The search covers 9 crystals of space group I-42m. Goal: an electronic permittivity of 4.0, within 0.1. Each candidate is run separately with r2SCAN in the unnamed plane-wave code.

The minimum direct gap of every candidate is known from earlier calculations and listed below.

| candidate | minimum direct gap (eV) |
|---|---|
| Zn2GaCuS4 | 1.748 |
| Mg2GaAuS4 | 2.004 |
| K3NbO8 | 3.434 |
| BaNa2SiS4 | 3.346 |
| Na3NbO8 | 3.245 |
| ZnGa2SiN4 | 3.006 |
| ZnCd3S4 | 1.731 |
| Mg2GaAgS4 | 2.723 |
| SrLi2SnS4 | 2.980 |

For crystals of space group I-42m, a larger minimum direct gap has mostly come with a lower electronic permittivity in earlier results, and the choice uses this.

To begin, SrLi2SnS4 was calculated. It gives 4.7.

Above target, so BaNa2SiS4 is chosen for its larger minimum direct gap of 3.346 eV. It yields 4.0.

With this result, the crystal sought is identified.